Among 13 crystals of space group P4/mmm, which one has a longitudinal speed of sound of 4.534 km/s, within 0.100 km/s? r2SCAN calculations in the unnamed plane-wave code are run for one candidate at a time. Mean nearest-neighbour distance for each candidate, from earlier calculations:

```
candidate,mean nearest-neighbour distance (Å)
GaPd5P,2.51
Y2Sc5InN8,2.29
LaYGa2O6,2.07
Ti2CuRu,2.65
Y2Sc5AlN8,2.20
HfV3N4,2.03
MgZr2As3Cl,2.66
Al2NiCu,2.50
Y2Sc5GaN8,2.22
YAlN2,2.28
NbIr,2.80
Hf2CN,2.29
Sn2AsP,2.83
```

For crystals of space group P4/mmm, earlier results indicate that the longitudinal speed of sound is mostly lower where the mean nearest-neighbour distance is larger. The search uses this to decide which candidate to try.

Run 1 is LaYGa2O6. Its longitudinal speed of sound comes out as 7.226 km/s. Too high, so the search moves to a larger mean nearest-neighbour distance. GaPd5P has 2.51 Å and gives 5.168 km/s. A straight line through the last two points meets the target near a mean nearest-neighbour distance of 2.65 Å. Among those left, Ti2CuRu is nearest with 2.65 Å. Its result is 6.032 km/s. The rule of thumb fails for Ti2CuRu. Its result lies further from the target. Other things than the mean nearest-neighbour distance matter too. Search continues. With the result too high, Sn2AsP follows, having a larger mean nearest-neighbour distance of 2.83 Å. It gives 4.519 km/s. This crystal meets the target. Done.